### Which of the crystals of two elements has the wanted minimum direct gap?

The task is to find, among 14 crystals of two elements, a crystal whose minimum direct gap is 10.16 eV to within 0.40 eV. I run GLLB-SC calculations in GPAW 26.7.0 for one candidate after another. Before these calculations, I relaxed the crystal structures with LDA. As a guide, here is the known mean atomic mass of each candidate.

<table>
<tr><th>candidate</th><th>structure</th><th>mean atomic mass (u)</th></tr>
<tr><td>GaN</td><td>wurtzite</td><td>42</td></tr>
<tr><td>InP</td><td>zinc blende</td><td>73</td></tr>
<tr><td>TiO2</td><td>rutile</td><td>27</td></tr>
<tr><td>SnO2</td><td>P3_121</td><td>50</td></tr>
<tr><td>FeS2</td><td>Pa-3</td><td>40</td></tr>
<tr><td>K2S</td><td>P6_3/mmc</td><td>37</td></tr>
<tr><td>K2Se</td><td>P6_3/mmc</td><td>52</td></tr>
<tr><td>SiO2</td><td>P3_221</td><td>20</td></tr>
<tr><td>SiGe</td><td>P3m1</td><td>50</td></tr>
<tr><td>CdF2</td><td>fluorite</td><td>50</td></tr>
<tr><td>BN</td><td>wurtzite</td><td>12</td></tr>
<tr><td>TiO2</td><td>Fd-3m</td><td>27</td></tr>
<tr><td>HfO2</td><td>rutile</td><td>70</td></tr>
<tr><td>Si3N4</td><td>P6_3/m</td><td>20</td></tr>
</table>

Earlier results on crystals of two elements link a higher mean atomic mass to a smaller minimum direct gap in most cases, and I rely on that when picking candidates.

I begin the search with K2Se and obtain a minimum direct gap of 4.81 eV. Too low, so the next candidate should have a lower mean atomic mass. I pick SiO2, with 20 u, which gives 10.20 eV. With this crystal I have found the one with 10.16 eV, after two runs in all.